At which pressure does the lattice parameter a of Sn4Se3S5 (Cm) reach 23.9784 Å, within 0.0700 Å? This is answered here by calculations with MACE-MPA-0+D3(BJ) in MACE. Keep in mind that runs exist only for 0, 1, 2 and 4 GPa, so the answer must be one of these settings.

The search starts at 2 GPa, and the value there is 23.6803 Å. Because pressure usually shortens the lattice parameters, a result that is too low tells us which side to search on. The next run uses 0 GPa and gives 24.5038 Å. Drawing a straight line through the last two points gives about 1.3 GPa for the target. The nearest setting we can use is 1 GPa. It gives 24.0269 Å. This is within the tolerance, so the search ends here.